We determine the biaxial strain in the (0001) plane at which the density of RbNiCl3 (P6_3/mmc) reaches 3.474 g/cm³ within 0.007 g/cm³, using r2SCAN calculations in the unnamed plane-wave code. Calculations are available only at the following settings: -2.25, -1.5, -0.75 and 0 %.

The first setting, 0 %, yields 3.340 g/cm³.

The result so far is too low. Given that stretching a crystal usually lowers its density, -1.5 % is chosen next and yields 3.428 g/cm³.

A linear fit to the two most recent results places the target near -2.28 %. At -2.25 %, the nearest setting available, the result is 3.473 g/cm³.

This meets the target of 3.474 g/cm³ within tolerance, and the search stops.